We want the strain along [001] under uniaxial stress at which the band gap of GaIn4P5 (Imm2) comes to 0.68 eV, give or take 0.01 eV, and we are finding it with PBEsol in VASP. Runs are only possible at -1.5, 0, +1.5 and +3 %.

The first run, at -1.5 %, gives 0.72 eV.

A value that is too high from the very end of the range narrows things down to one side. Our next run therefore used +1.5 %, and it returned 0.62 eV.

The linear estimate from the two most recent runs is about -0.3 %, so we went to the nearest available setting, 0 %. That gives 0.68 eV.

That is within the tolerance, so the search ends here after three runs.